**Selection by minimum direct gap within crystals that contain nitrogen**

The aim of this search is to find which of 8 crystals that contain nitrogen has a minimum direct gap of 3.438 eV, within 0.100 eV. The minimum direct gap is calculated for one candidate at a time with LDA in VASP. Prior to these calculations, the crystal structures had been relaxed with rVV10. The known values of mean atomic mass for the candidates are collected in the table below.

```
candidate    structure  mean atomic mass (u)
AlBN2             Amm2                  16.5
AlB2N3             R32                  15.1
BN            P6_3/mmc                  12.4
H15C7N2ClO4         P1                   7.8
AlB3N4             R3m                  14.4
AlGaBN3          P-3m1                  24.9
AlB3N4            Amm2                  14.4
ScB3N4            Amm2                  16.7
```

Within crystals that contain nitrogen, earlier results suggest that the minimum direct gap is mostly smaller where the mean atomic mass is higher. The candidates are chosen with this in mind. The first candidate is AlB3N4 (R3m), whose minimum direct gap comes out as 0.246 eV. The result lies below the target. Accordingly, H15C7N2ClO4 was selected, whose mean atomic mass of 7.8 u is lower. Its calculation yielded 4.308 eV. The result lies above the target. Accordingly, BN was selected, whose mean atomic mass of 12.4 u is higher. Its calculation yielded 3.442 eV. The result matches the target of 3.438 eV, so this is the crystal that was looked for.